To find the biaxial strain in the (001) plane at which the minimum optical phonon frequency of Na2MgZnAs2 (P-4m2) comes to 107.96 cm⁻¹ within 0.90 cm⁻¹, we ran PET-MAD-S 1.6 calculations in UPET. Calculations could be set up at -2, -1, 0, +1 and +2 % and at no other settings.

The first run, at +2 %, gave 94.58 cm⁻¹. After the first run at the end of the range gave too low a value, the only settings left were on one side of it. We ran +1 % next. The result was 99.91 cm⁻¹. Still short of the target, though moving the right way. We went on to 0 %, which gave 105.11 cm⁻¹. A linear estimate from the last two runs gave about -0.5 %. At -1 %, the nearest available setting, the result was 109.54 cm⁻¹. Results for -1 % and 0 %, two neighbouring settings, enclosed the target of 107.96 cm⁻¹. Both lay outside the tolerance, so the search stopped without a match. Of the two, -1 % was closer with 109.54 cm⁻¹, and a linear estimate put the target at about -0.6 %.

Below, the runs described so far are listed in the order they were carried out.

| strain (%) | min. optical phonon at Γ (cm⁻¹) |
|---|---|
| 2 | 94.58 |
| 1 | 99.91 |
| 0 | 105.11 |
| -1 | 109.54 |